Finding a crystal of the right minimum direct gap among crystals of space group C2/c

Among 12 crystals of space group C2/c, we look for one whose minimum direct gap is 3.9 eV, allowing 0.1 eV. Each candidate's minimum direct gap is calculated in turn using PBEsol in VASP 6.6.1. The following table gives the mean nearest-neighbour distance of every candidate, as found in earlier calculations.

| candidate | mean nearest-neighbour distance (Å) |
|---|---|
| YAl2N3 | 2.0461 |
| K2CO3 | 1.7731 |
| YGa2N3 | 2.0844 |
| Sr2ScTaO6 | 2.1172 |
| ScCuW2O8 | 1.8949 |
| LuScSi2O7 | 1.7261 |
| KFeSe2 | 2.5655 |
| YIn2N3 | 2.3110 |
| Li2ZrO3 | 2.0770 |
| SnSiO4 | 1.7193 |
| Al2Si2O7 | 1.6506 |
| RbSbO2 | 2.1902 |

Earlier results for crystals of space group C2/c show that those with a larger mean nearest-neighbour distance mostly have a smaller minimum direct gap, and we use this to guide the choice of the next candidate.

For the first candidate, YGa2N3, the calculation gives 1.7 eV. The result is too low, so we pick Al2Si2O7, which has a smaller mean nearest-neighbour distance of 1.6506 Å. Its calculation gives 5.1 eV. The linear estimate from the last two results is a mean nearest-neighbour distance of roughly 1.8037 Å. Among those left, K2CO3, at 1.7731 Å, is nearest, and its calculation gives 3.9 eV. We have therefore found the crystal in question and can stop here.